At which biaxial strain in the (010) plane does the volume per atom of TiSi (Pnma) reach 15.14 Å³, within 0.02 Å³? To answer this, calculations with PET-MAD-S 1.6 in UPET are run at several settings. The settings available for the runs are limited to -0.8, 0, +0.8 and +1.6 %.

Starting at 0 %, we obtain 14.83 Å³. The result up to this point is too low. It is known that stretching a crystal usually gives it more volume, so the setting has to be shifted accordingly, and with +1.6 % the calculation gives 15.14 Å³. With this result inside the tolerance, the search stops, having taken two runs in total.